I want the band gap of HfZn2SnN4 (Pc) to come to 1.28 eV, within 0.01 eV, and I search for the pressure that achieves this with PBE calculations in VASP 6.6.1. Runs are available at 0, 4, 8 and 16 GPa and at no other setting.

Starting at 0 GPa, I obtain 1.20 eV. Because the first setting was already the last one available in its direction, a value that is too low leaves me with one side to search. I pick 4 GPa and obtain 1.28 eV. That is within the tolerance, which ends the search.